Which biaxial strain in the (010) plane brings the density of Pb5Te4Se (I4/mmm) to 7.723 g/cm³, within 0.040 g/cm³, was established by successive PBE calculations with VASP. Calculations are available only at 0, +1.5, +3 and +4.5 %, so the search is confined to these settings.

The first calculation, at +3 %, gives 7.422 g/cm³. Because stretching a crystal usually lowers its density, a result that is too low points to the side of the range where +1.5 % lies, and the run at that setting gave 7.626 g/cm³.

The previous step fell short of the target, so the setting was taken further, to 0 %, where the value is 7.843 g/cm³. Between 0 % and +1.5 %, two adjacent settings among those available, the result passes through the target of 7.723 g/cm³ without either one falling within the tolerance. Of these, +1.5 % is closer, at 7.626 g/cm³, and linear interpolation suggests the target would be met at about +0.8 %.